## Exercise: screening crystals that contain sulfur for a target minimum direct gap

Exercise: search 9 crystals that contain sulfur for a minimum direct gap of 4.17 eV. The tolerance is 0.10 eV. We calculate one candidate at a time with GLLB-SC in GPAW. The crystal structures were relaxed beforehand with PBEsol. The mean atomic mass of each candidate is already known. It is listed below.

```
candidate            mean atomic mass (u)
Pb4TeSe2S (C2/m)                    143.3
Ag3SbS3 (R3c)                        77.4
Hf4TeS7 (R3m)                        88.8
Zn3BeSeS3 (P3m1)                     47.5
Zn6TeSeS4 (R3)                       60.6
SiGeS4 (I-4)                         38.2
MgHgS2 (P-4m2)                       72.3
Zn2Cd2Te2SeS (P3m1)                  90.2
AgGaS2 (I-42d)                       60.4
```

We can use a trend found in earlier results for crystals that contain sulfur. In these crystals, the minimum direct gap is mostly smaller where the mean atomic mass is higher. That guides our choice.

1. Step 1: calculate Zn6TeSeS4. The result is 2.63 eV.
2. The result falls short of the target. The next candidate should have a lower mean atomic mass. We take SiGeS4, whose mean atomic mass is 38.2 u, and obtain 4.24 eV.

This lies within the tolerance. The search therefore stops at this crystal.